**Finding the strain along [0001] under uniaxial stress that gives Al3GaAsP3 (R3m) a chosen mean nearest-neighbour distance**

The mean nearest-neighbour distance of Al3GaAsP3 (R3m) is to reach 2.376 Å within 0.001 Å. The strain along [0001] under uniaxial stress needed is found by calculations with LDA in VASP 6.6.1. Only the settings -1.2, 0, +1.2 and +2.4 % are available for runs.

Run 1 at 0 %: 2.360 Å. The value so far is too low. Since stretching a crystal usually moves its atoms apart, the next setting is +1.2 %, which gives 2.370 Å.

The last two runs, joined by a straight line, put the target near +1.9 %. At +2.4 %, the closest setting available: 2.376 Å. The search is complete after three runs, as this result lies within tolerance.